We sought the pressure at which the lattice parameter a of BaClF (half-Heusler) reaches 6.4398 Å within 0.0100 Å, using LDA calculations in GPAW. Calculations are available only at the following settings: 0, 2, 4 and 8 GPa.

We began at 4 GPa, which yields 6.5596 Å.

It is known that pressure usually shortens the lattice parameters. As the value so far was too high, the search moved to 8 GPa, where the result was 6.4397 Å. The tolerance is thus satisfied, and the search terminates after two runs.